For Ti (hcp), the biaxial strain in the (0001) plane is sought at which the maximum zone-centre phonon frequency without LO shift comes to 218.9 cm⁻¹, with a tolerance of 1.0 cm⁻¹. Each run is a PBEsol calculation in VASP. Calculations are available only at 0, +0.8, +1.6 and +2.4 %.

A first calculation at +1.6 % yields 211.0 cm⁻¹. This is too low, and a single run does not show which direction raises it, so a second run is made at +2.4 %. It gives 219.5 cm⁻¹. The run at +2.4 % gives 219.5 cm⁻¹, which meets the target of 218.9 cm⁻¹. The search took two runs.